The task is to find the strain along [010] under uniaxial stress at which La2Al4Cu3Ag3 (Amm2) has a transverse strain of 0.4 %, to within 0.1 %, using calculations with PBE in VASP 6.6.1. The set of possible settings is fixed: runs can be made at -1.6, -0.8, +0.8 and +1.6 %, but not at any other value.

As a starting point we take −0.8 %, and the result is 0.2 %.

Since the value is too low and a crystal that is stretched in one direction usually shrinks across it, there is no need to test settings on the other side. The next run, at −1.6 %, produces 0.5 %.

That is close enough to the target of 0.4 %, and the search stops after two runs.